We calculate the maximum zone-centre phonon frequency without LO shift of 10 crystals that contain oxygen one by one with r2SCAN in the unnamed plane-wave code until one reaches 1038.43 cm⁻¹ within 20.00 cm⁻¹.

For each candidate, the mean nearest-neighbour distance is already known from earlier calculations:

| candidate | structure | mean nearest-neighbour distance (Å) |
|---|---|---|
| WTeO6 | R-3 | 1.90 |
| Fe3PO7 | R3m | 1.74 |
| MoO3 | ReO3 type | 1.89 |
| ZnSnO3 | P2/c | 2.00 |
| LaAgO2 | P6_3/mmc | 2.14 |
| Y2Si2O7 | P2_1/m | 1.72 |
| Bi4TeSO4 | Cmmm | 2.53 |
| BaMgSO | Cmcm | 2.32 |
| Be4S3O | P-43m | 1.88 |
| ScAlBi2O6 | P-6m2 | 2.05 |

The choice follows a trend from earlier results for crystals that contain oxygen: where the mean nearest-neighbour distance is larger, the maximum zone-centre phonon frequency without LO shift is mostly lower.

First we calculate BaMgSO and obtain 670.74 cm⁻¹. Too low. We therefore turn to MoO3, whose mean nearest-neighbour distance is smaller at 1.89 Å, and obtain 526.99 cm⁻¹. Against the rule of thumb, MoO3 takes us further from the target. The mean nearest-neighbour distance is clearly not all that counts, and we go on. We are below the target and move to a smaller mean nearest-neighbour distance: Fe3PO7, at 1.74 Å, yields 1057.43 cm⁻¹. The result identifies this crystal as the one sought, which completes the search.